The question here is at which biaxial strain in the (100) plane the volume per atom of In7Au4Bi (Amm2) comes within 0.03 Å³ of 27.09 Å³. I answered it with RPBE calculations in SIESTA. Calculations are possible at 0, +0.8, +1.6 and +2.4 % only, and at no other setting.

A first calculation at +0.8 % gives 26.77 Å³.

So far the value is too low. Since stretching a crystal usually gives it more volume, I moved to +2.4 %, which gives 27.10 Å³.

The result meets the target of 27.09 Å³ within the tolerance, so the search ends after two runs.

An interpolation between the runs gives about +2.352 % for exactly 27.09 Å³.